# Searching among crystals that contain magnesium for a given effective hole mass

Using LDA in SIESTA, we calculate the effective hole mass of 17 crystals that contain magnesium one at a time until one reaches 3.708 mₑ, within 0.100 mₑ. The crystal structures had been relaxed beforehand with a different method, PBE.

Earlier calculations provide the minimum direct gap for each of the candidates, which we collect in the table below.

```
candidate	minimum direct gap (eV)
MgHf2ZnO6 (Pmc2_1)	3.52
MgZn4S5 (R3m)	2.14
MgZn4O5 (Cm)	1.19
Mg2Cd3HgTe6 (Cm)	0.70
MgZnSi2O6 (Pmc2_1)	4.45
Mg4NbInO8 (I-4)	2.53
Mg2Zn2CdO5 (R3m)	0.65
MgZnCd2O4 (P3m1)	0.34
MgPb4Te2Se3 (Cm)	0.91
Mg8Te3Se4S (P3m1)	1.40
MgCd3HgTe5 (Imm2)	0.42
MgZn2O3 (Cm)	1.49
MgZn3O4 (P3m1)	1.25
MgZnSeS (P3m1)	1.64
Mg2Pb2TeSe3 (P3m1)	1.74
YMg4NbO8 (I-4)	3.02
MgZnGe2O6 (Pmc2_1)	2.15
```

Among crystals that contain magnesium, a larger minimum direct gap has mostly gone together with a larger effective hole mass in earlier results. This trend, which we apply only within crystals that contain magnesium, guides our choice.

For the first candidate, MgZn2O3, the calculation gives 0.689 mₑ. As this falls short, the next choice is MgHf2ZnO6, whose minimum direct gap of 3.52 eV is larger, and its result is 1.028 mₑ. The value is too low. A larger minimum direct gap should help, so we take MgZnSi2O6, whose minimum direct gap is 4.45 eV, and obtain 3.687 mₑ. The search is thus finished after three runs, since this crystal is the one we set out to find.